We search 9 crystals that contain magnesium for a Debye temperature of 222.0 K, within 20.0 K. Each candidate is calculated in turn with PBE in VASP.

The following table gives the mean nearest-neighbour distance of every candidate. The values come from earlier calculations.

```
candidate  structure  mean nearest-neighbour distance (Å)
Mg4ZnO5         C2/m                               2.1226
Mg4ZnS5         I4/m                               2.5820
MgZnSiO4        Imma                               1.7999
MgSnSe2       P4/mmm                               2.9126
Mg4ZrSiO8       C2/m                               1.9156
CaMgHN        I4_1md                               2.2196
Mg4TeSe2S       P3m1                               2.5748
MgAg       CsCl type                               2.8871
PrMgCd2      Heusler                               3.1974
```

Earlier results for crystals that contain magnesium show that those with a larger mean nearest-neighbour distance mostly have a lower Debye temperature. This guides the choice.

A first calculation on Mg4ZrSiO8 gives 667.5 K. This is too high. A crystal with a larger mean nearest-neighbour distance is next: MgAg, with 2.8871 Å. It gives 276.9 K. The linear estimate for the mean nearest-neighbour distance is about 3.0236 Å. MgSnSe2 comes closest among the remaining candidates, at 2.9126 Å. Result: 277.1 K. The result for MgSnSe2 moved away from the target, against the rule of thumb. The mean nearest-neighbour distance is not all that counts. The search continues. To bring the value down, a crystal with a larger mean nearest-neighbour distance is chosen. This is PrMgCd2 (3.1974 Å), which gives 214.0 K. This crystal is the one that was looked for.